**Thickness of a film with (001) faces as a means of setting the density of states near the Fermi level of TiSi2 (Cmcm)**

This section determines the thickness of a film with (001) faces at which TiSi2 (Cmcm) attains a density of states near the Fermi level of 0.350 states/eV per atom, within 0.006 states/eV per atom, using LDA calculations carried out in VASP 6.6.1. Calculations are available at 5.3, 7.1, 8.8 and 10.6 Å and at no other settings.

The search opens with a run at 10.6 Å, which gives 0.328 states/eV per atom.

Too low a value from the first run, made at the end of the available range, leaves only one direction open. The next run therefore uses 8.8 Å and gives 0.346 states/eV per atom. Here the result agrees with the target of 0.350 states/eV per atom to within the tolerance, and the search closes after two runs.